## Finding the share of Se replaced by S that gives MgSe (zinc blende) a chosen band gap

This example asks at which share of Se replaced by S the band gap of MgSe (zinc blende) equals 2.70 eV, to within 0.04 eV. We answer it by calculations in GPAW 26.7.0 with PBEsol. Calculations are available only at the following settings: 0, 25, 50 and 100 %.

Our starting point is 25 %, which gives 2.62 eV. Too low, then. One result alone does not show the direction, so the next run is at 50 %. The result is 2.71 eV. This lies close enough to the target, and we stop here. An interpolation between the runs places a value of exactly 2.70 eV at roughly 47.2 %.